The question is at which share of S replaced by Se the lattice parameter a of S (Pm-3m) reaches 2.5304 Å, within 0.0100 Å. I answered it with LDA calculations in CP2K. Runs are restricted to the following settings: 0, 25, 50, 75 and 100 %.

The first run is at 100 % and gives 2.7743 Å. The opening run was at the limit of the settings and gave too high a value. All other settings are therefore on the same side, and 50 % came next. It returned 2.6606 Å. The last step went the right way but not far enough, so the next run is at 0 %, further along. It gives 2.5266 Å. That meets the target within the tolerance, and the search ends there. An interpolation between the runs puts the exact value of 2.5304 Å at roughly 1.4 %.

Below is each run in turn, in the same order as in the text above.

```
share replaced (%)   a (Å)
100                 2.7743
50                  2.6606
0                   2.5266
```